At which strain along [0001] under uniaxial stress does the Fermi velocity of MoN (NiAs type) come to 3.554 ×10⁵ m/s, within 0.004 ×10⁵ m/s? The following runs with WC in GPAW settle this. Before these calculations, the structures had been relaxed with PBEsol. The workflow can run calculations only at -0.5, 0, +0.5 and +1 %.

Our first setting is +0.5 %. The result is 3.587 ×10⁵ m/s.

Since the result is too high and a single point says nothing about the direction, we add a run at +1 %, which gives 3.553 ×10⁵ m/s.

Since this is close enough to 3.554 ×10⁵ m/s, within the tolerance, no further runs are needed. The search took two runs in total.

Exactly 3.554 ×10⁵ m/s would correspond to about +0.985 %, interpolated between the runs.